We look for the pressure that gives MgZnSe2 (R-3m) a volume per atom of 19.483 Å³, within 0.020 Å³. Each run is a PET-MAD-S 1.6 calculation in UPET. Runs were possible at a fixed set of settings only. These were 0, 0.5, 1 and 1.5 GPa.

The first run is at 1.5 GPa. It gives 19.349 Å³. The search tries 1 GPa next and gets 19.476 Å³. The reason for this choice is simple. The value was too low, and pressure lowers the volume per atom. The value is within the tolerance. No further runs are needed.